**Locating a wanted elastic constant C11 among crystals with the antifluorite structure**

The search covers 8 crystals with the antifluorite structure and seeks an elastic constant C11 of 32.17 GPa, within 8.00 GPa, using vdW-DF-cx in SIESTA for one candidate after another.

Each candidate already has a calculated formation energy from earlier work, listed here:

```
candidate  formation energy (eV/atom)
Mg2Sn                          -0.209
Mg2Si                          -0.164
Mg2Pb                          -0.062
In2Pb                           0.169
Rh2P                           -0.695
Cd2Pb                           0.264
Mg2Ge                          -0.301
Rh2Sb                          -0.086
```

Earlier results for crystals with the antifluorite structure show that those with a higher formation energy mostly have a lower elastic constant C11. This guides the choice of candidates.

1. Mg2Si comes first and gives 121.32 GPa.
2. The result exceeds the target. The search moves to a higher formation energy and takes Mg2Pb (-0.062 eV/atom), which gives 70.48 GPa.
3. That is too high, so the next candidate has a higher formation energy: In2Pb, with a formation energy of 0.169 eV/atom. It gives 36.22 GPa.

With this match, the search concludes after three runs.